Finding the biaxial strain in the (001) plane that gives Ti4CN3 (Cmmm) a chosen mean nearest-neighbour distance

At which biaxial strain in the (001) plane does the mean nearest-neighbour distance of Ti4CN3 (Cmmm) come to 2.075 Å, within 0.003 Å? Calculations with LDA in CP2K answer this. Runs are available only at the following settings: -2, -1, 0, +1 and +2 %.

Starting at 0 %, the calculation gives 2.089 Å. So far the result is too high. It is known that stretching a crystal usually moves its atoms apart, which points the search toward -1 %. That run gives 2.073 Å. This is close enough to 2.075 Å, so no further runs are needed. To hit 2.075 Å exactly, interpolation between the runs gives a setting of about -0.87 %.